# Biaxial strain in the (010) plane needed for a given band gap in ZrTiO4 (Pmn2_1)

This search varies the biaxial strain in the (010) plane for ZrTiO4 (Pmn2_1). The target is a band gap of 3.224 eV, give or take 0.010 eV. The calculations use PBEsol in SIESTA 5.4.2. We can run at -1.6, -0.8, 0, +0.8 and +1.6 %. No other settings are possible.

The search begins with a run at +0.8 %, which gives 3.244 eV. The value is too high. With one point the direction is unclear. At +1.6 %, the second run gives 3.219 eV. This result meets the target. The search stops after two runs.